## Adjusting strain along [110] under uniaxial stress to reach a set mean nearest-neighbour distance for La2Zr2O7 (Fd-3m)

Search over the strain along [110] under uniaxial stress for La2Zr2O7 (Fd-3m), target mean nearest-neighbour distance 2.1439 Å, tolerance 0.0008 Å. Method PBEsol, program VASP. Available settings for the runs: -3, -2, -1 and 0 %. No other values can be run.

Starting at 0 %, the result is 2.1593 Å. Current value: too high. Since stretching a crystal usually moves its atoms apart, the next setting is -1 %. Result: 2.1538 Å. The last two runs, joined by a straight line, put the target near -2.8 %. At -3 %, the nearest setting, the result is 2.1436 Å. That meets the target 2.1439 Å within tolerance. Search stopped after three runs.

Runs, in chronological order:

| strain (%) | mean nearest-neighbour distance (Å) |
|---|---|
| 0 | 2.1593 |
| -1 | 2.1538 |
| -3 | 2.1436 |